For SiO2 (rutile), we look for the biaxial strain in the (001) plane that gives a minimum direct gap of 7.89 eV within 0.02 eV. The minimum direct gap is calculated with G0W0@LDA, using ABINIT. All structures had first been relaxed with PBEsol. The properties were then calculated with another method. Only the following settings can be used in a run: -0.75, 0, +0.75 and +1.5 %.

The first run, at 0 %, gives 8.03 eV. The value is above the target. With only one run we cannot tell which way to move, so we try -0.75 %. The result is 8.18 eV. The linear estimate from the last two runs is about +0.70 %. At +0.75 %, the nearest available setting, the result is 7.89 eV. This lies within the tolerance around the target, and the search is complete after three runs.